A target density of states near the Fermi level among films with (110) faces

Which of 16 films with (110) faces has a density of states near the Fermi level of 1.26 states/eV per atom, within 0.03 states/eV per atom? Candidates are calculated one at a time with r2SCAN using the unnamed code.

Each candidate has a known mean nearest-neighbour distance from previous calculations. The table shows these values.

```
candidate	crystal structure	film	mean nearest-neighbour distance (Å)
WMoN(110)	P2/m	9.9 Å	2.10
Zr3Si(110)	P4_2/n	7.7 Å	2.76
Li2PtSb(110)	F-43m	9.0 Å	2.62
BeNi(110)	CsCl type	3.7 Å	2.20
Zr2Ta3C5(110)	–	8 Å, Zr at the surface	2.06
TaMoN(110)	P4/nmm	6.5 Å	2.15
Al2CoIr(110)	Heusler	4.1 Å	2.50
Y4HfN5(110)	I4/m	10.7 Å	2.27
Al3NiRu(110)	I4mm	8.6 Å	2.46
AlPd(110)	P2_13	6.9 Å	2.51
Ra(110)	bcc	10.7 Å	4.50
Ru(110)	fcc	16.0 Å	2.61
MoB4(110)	Immm	7.6 Å	1.82
TiTaSi4(110)	F222	6.2 Å	2.44
Ca(110)	fcc	9.8 Å	3.88
TiTaSi3Ge(110)	–	8 Å, Ge at the surface	2.51
```

The choice of candidate relies on earlier results for films with (110) faces. In those results, the density of states near the Fermi level is mostly higher where the mean nearest-neighbour distance is larger. The search starts with Al3NiRu(110). The result is 0.40 states/eV per atom. The result is below the target. The next candidate should have a larger mean nearest-neighbour distance. That is Ca(110), at 3.88 Å, which gives 1.25 states/eV per atom. This matches the target of 1.26 states/eV per atom within the tolerance. The search ends with this crystal.